**Tuning the band gap of TlBr (single layer) by biaxial strain in its plane**

At which biaxial strain in its plane does the band gap of TlBr (single layer) reach 3.037 eV, within 0.006 eV? We answer this with PBE calculations in Quantum ESPRESSO 7.5. The settings available for the runs are 0, +0.8, +1.6 and +3.2 %, and no others.

The first run, at 0 %, gives 3.012 eV. The value from the first run, made at the extreme setting, is too low. With only one direction left, we take +0.8 % next. The result is 3.040 eV. This meets the target of 3.037 eV within the tolerance. The search is complete. Interpolated between the results, the setting for exactly 3.037 eV is about +0.714 %.